Among 12 germanium-doped crystals, one with a gap between filled and empty levels of 1.8 eV (tolerance 0.2 eV) is wanted. Candidates are calculated singly with HSE06 in the unnamed code. Previous calculations provide the distance to the site's neighbours of every candidate, as listed below.

```
candidate	crystal structure	defect	mean distance to neighbours (Å)
La3Au3Bi4	I-43d	Ge-doped, cell of 40 atoms	2.682
ZnSnP2	I-42d	Ge-doped, cell of 40 atoms	2.357
ZnSe	wurtzite	Ge-doped, cell of 36 atoms	2.687
In4CdP4S	R3m	Ge-doped, cell of 40 atoms	2.442
MgSiO3	Cmcm	Ge-doped, cell of 30 atoms	1.880
KPH2O4	Fdd2	Ge-doped, cell of 32 atoms	1.752
Cu2HgSiTe4	I-42m	Ge-doped, cell of 40 atoms	2.615
Sr4SnO6	R-3c	Ge-doped, cell of 44 atoms	1.958
MgCu2SiSe4	Pmn2_1	Ge-doped, cell of 32 atoms	2.375
ZnAg2SiS4	Pc	Ge-doped, cell of 32 atoms	2.224
YAl3B4O12	R32	Ge-doped, cell of 40 atoms	1.733
Sn2Pb4Te5Se	P3m1	Ge-doped, cell of 36 atoms	3.138
```

For germanium-doped crystals, earlier results link a larger distance to the site's neighbours to a smaller gap between filled and empty levels in most cases. This trend guides which candidate is tried next. The search begins with Ge-doped ZnAg2SiS4, whose gap between filled and empty levels is 2.8 eV. Since the value is too high, we choose Ge-doped In4CdP4S, whose distance to the site's neighbours is larger at 2.442 Å. The result is 0.0 eV. A straight line through the two latest results suggests a distance to the site's neighbours of about 2.302 Å. The next run is for Ge-doped ZnSnP2, at 2.357 Å, and gives 1.7 eV. With this result, the sought crystal is found and the search is complete.